**A search over crystals of two elements for a target Young's modulus**

Here is the question. Which of these 10 crystals of two elements has a Young's modulus of 228.5 GPa, within 9.0 GPa? We calculate the Young's modulus one candidate at a time, with PBEsol in VASP.

The table below lists the mean nearest-neighbour distance for each candidate. These values come from earlier calculations.

| candidate | mean nearest-neighbour distance (Å) |
|---|---|
| LaY (P4/mmm) | 3.56 |
| PtAs2 (Pa-3) | 2.45 |
| TaAl2 (P6/mmm) | 2.64 |
| Sn3N4 (Fd-3m) | 2.12 |
| PbCl2 (fluorite) | 3.00 |
| WS2 (Fd-3m) | 2.41 |
| KBr (CsCl type) | 3.41 |
| LuGa3 (Cu3Au type) | 2.93 |
| SnC (wurtzite) | 2.18 |
| Co5Pd (P4/mmm) | 2.44 |

We can lean on earlier results for crystals of two elements. In those, the Young's modulus is mostly lower where the mean nearest-neighbour distance is larger. So we pick candidates with that in mind.

We calculate Co5Pd first and get 266.9 GPa.

That is too high. So we want a crystal whose mean nearest-neighbour distance is larger. We take TaAl2, with a mean nearest-neighbour distance of 2.64 Å. It gives 142.3 GPa.

The last two results define a straight line. That line reaches the target near a mean nearest-neighbour distance of 2.50 Å. So we take PtAs2, at 2.45 Å, and get 231.2 GPa.

That does it. PtAs2 gives 231.2 GPa, which counts as 228.5 GPa. We needed three runs.